**Which of the films with (11-20) faces has the wanted ionisation energy?**

The goal here is to find, among 11 films with (11-20) faces, a crystal with an ionisation energy of 5.847 eV, within 0.060 eV. Each candidate is calculated separately with PBEsol in VASP. The table below collects the band gap of the candidates, taken from earlier calculations.

```
candidate	crystal structure	film	band gap (eV)
YAlO3(11-20)	R-3c	7.9 Å	3.99
Ba2SO(11-20)	R-3m	4.1 Å	2.36
Zn3Te2Se(11-20)	P3m1	4.2 Å	2.40
AlIn3P4(11-20)	P3m1	8.1 Å	1.74
GaBSbAs(11-20)	R3m	7.7 Å	0.53
Sc2O3(11-20)	R3m	8.5 Å	3.75
In5SbAs4(11-20)	R3m	8.7 Å	0.79
GaP(11-20)	wurtzite	15.3 Å	1.31
Ca2SbBr(11-20)	P-6m2	5.3 Å	1.48
Al2Ga3As5(11-20)	R3m	6.0 Å	0.16
KCaCO3F(11-20)	P-6m2	12.7 Å	4.12
```

Among films with (11-20) faces, earlier results suggest that the ionisation energy is mostly higher when the band gap is larger. The search makes use of this trend. For In5SbAs4(11-20), the first candidate, the calculated ionisation energy is 4.840 eV. Too low. The next choice is Zn3Te2Se(11-20), with a larger band gap of 2.40 eV, and it yields 5.502 eV. The value falls short of the target, so we go to a larger band gap. For Sc2O3(11-20) (band gap 3.75 eV), the result is 5.249 eV. For Sc2O3(11-20), the value moved away from the target, contrary to the rule of thumb. This shows that the band gap does not decide everything, and we continue. Since the result is below the target, we look for a larger band gap. KCaCO3F(11-20), at 4.12 eV, gives 5.807 eV. This result meets the tolerance, so this crystal is the one we wanted.